The aim is to find the share of W replaced by Nb that brings the mean nearest-neighbour distance of W4TeSe4S3 (Cm) to 2.467 Å within 0.002 Å. We calculate this with LDA in SIESTA 5.4.2. We compute this quantity only at 0, 25, 50, 75 and 100 %.

The search begins at 75 %, which yields 2.497 Å. This lies above the target, and one point cannot show how the value changes, so a second run follows at 50 %. It gives 2.476 Å. Moving further, to 25 %, gives 2.472 Å, as the previous step went the right way but stopped short of the target. Since the step points in the right direction but is too small, the next run is at 0 %. It yields 2.467 Å. The result meets the tolerance, and no further runs are needed.